Using Quantum ESPRESSO and PBE, we search for the share of N replaced by C at which HfN (rock salt) reaches a mean nearest-neighbour distance of 2.271 Å within 0.003 Å. Calculations are available only at the following settings: 0, 33.3, 66.7 and 100 %.

The first run, at 33.3 %, gives 2.279 Å. Because the result is too high and one run gives no direction, we add a run at 66.7 %, which yields 2.300 Å. That step went the wrong way, so the next run is at 0 %, on the other side. It gives 2.271 Å. With this result inside the tolerance, the search ends after three runs.

All of the runs discussed in the steps above are summarised in the table that follows, in the order they were made.

| share replaced (%) | mean nearest-neighbour distance (Å) |
|---|---|
| 33.3 | 2.279 |
| 66.7 | 2.300 |
| 0 | 2.271 |